Runs with PBE in FLEUR are used to locate the biaxial strain in its plane at which the band gap of PtPI (single layer) equals 0.558 eV, within 0.010 eV. The structures used here were first relaxed with PBEsol. Only the following settings are open for runs: 0, +1, +2 and +4 %.

First run at 0 %: 0.612 eV. The starting setting was the end of the available range, and its value was too high. The search can move in one direction only. Next: +2 %, giving 0.498 eV. The last two runs, joined by a straight line, put the target near +0.9 %. At +1 %, the nearest setting, the result is 0.551 eV. That meets the target 0.558 eV within tolerance. Search stopped after three runs.